We have 16 crystals of space group Pm and want one with a minimum direct gap of 0.579 eV, within 0.100 eV. The minimum direct gap is calculated for one candidate at a time, with PBEsol using GPAW. The following table shows the formation energy of the candidates, as found in earlier calculations.

```
candidate	formation energy (eV/atom)
Zn2Pb2Te3S	-0.3423
Hf5GeN8	-1.2691
SiGeSn2O8	-1.9145
Cd4TeSeS2	-0.5263
Rb2PNO6	-1.5552
MgZn7Se8	-0.7263
La8Se3N4O3	-2.0998
ZrSi2SnO8	-2.5246
Si7GeSn4	0.1032
MgZn2CdTe4	-0.4838
Zr3Si3N8	-1.1773
Hg2Pb2TeSe3	-0.2888
MgZn7Te8	-0.4388
TaNb2AsO10	-2.2641
Zn3HgSeS3	-0.6127
MgSn3O4	-1.5221
```

Since earlier results for crystals of space group Pm show that a higher formation energy mostly goes with a smaller minimum direct gap, we can use the formation energy to guide the choice.

For the first candidate, La8Se3N4O3, the minimum direct gap is 1.440 eV.

This is above the target. A higher formation energy should help. Hf5GeN8 has a formation energy of -1.2691 eV/atom, and its result is 1.383 eV.

Too high. Zn3HgSeS3, with a higher formation energy of -0.6127 eV/atom, comes next. It yields 0.630 eV.

This matches the target within the tolerance, so this crystal is the one we were looking for.